Finding the biaxial strain in the (0001) plane that gives GaBN2 (P3m1) a target density

The target is a density of 5.34 g/cm³ for GaBN2 (P3m1), with a tolerance of 0.01 g/cm³. We vary the biaxial strain in the (0001) plane and compute each setting with PBEsol in VASP. Runs are possible only at -0.8, 0, +0.8 and +1.6 %, and the search therefore stays within this set.

We start at 0 % and obtain 5.27 g/cm³. So far the value is too low. We know that stretching a crystal usually lowers its density. The next run therefore uses -0.8 % and returns 5.34 g/cm³. The result meets the target of 5.34 g/cm³ within the tolerance, so the search stops here.